Adjusting the strain along [110] under uniaxial stress until Ba4ScTa2SbO12 (P4/mmm) has the wanted volume per atom

You want to know what strain along [110] under uniaxial stress brings the volume per atom of Ba4ScTa2SbO12 (P4/mmm) to 14.19 Å³, give or take 0.02 Å³. I find out with PBEsol in the unnamed code. Keep in mind that the setup allows -2, -1, 0, +1 and +2 % and nothing else.

The first run, at 0 %, gives 14.26 Å³. At this point the result is too high, and stretching a crystal usually gives it more volume. That points to -1 %, and the run there gives 14.19 Å³. That result is close enough to 14.19 Å³, and the search ends after two runs.